The question was which of 16 crystals of the NiAs type has a density of 4.103 g/cm³, within 0.200 g/cm³. The density was calculated with PBEsol in Quantum ESPRESSO, for one candidate at a time.

The mean atomic mass is already known for every candidate and is listed below:

```
candidate  mean atomic mass (u)
ZrTe                     109.41
CrP                       41.48
NiBi                     133.84
TiS                       39.96
AlAg                      67.43
SiC                       20.05
ZnTe                      96.49
CrN                       33.00
CoAg                      83.40
CrTe                      89.80
BeS                       20.54
SbS                       76.91
FeTe                      91.72
LiI                       66.92
NiS                       45.38
AgAs                      91.40
```

Earlier results for crystals of the NiAs type show that those with a higher mean atomic mass mostly have a higher density, and this was used to guide the choice of candidates.

1. A value of 4.346 g/cm³ was obtained for LiI, the first candidate.
2. To bring the result down, NiS was taken next, as its mean atomic mass of 45.38 u is lower. It gave 5.913 g/cm³.
3. For NiS, the result went the wrong way, which shows that the mean atomic mass does not decide everything. The search was continued from there. To bring the result down, SiC was taken next, as its mean atomic mass of 20.05 u is lower. It gave 3.993 g/cm³.

This lies within the tolerance, and the search was stopped after three runs, with this crystal as the result.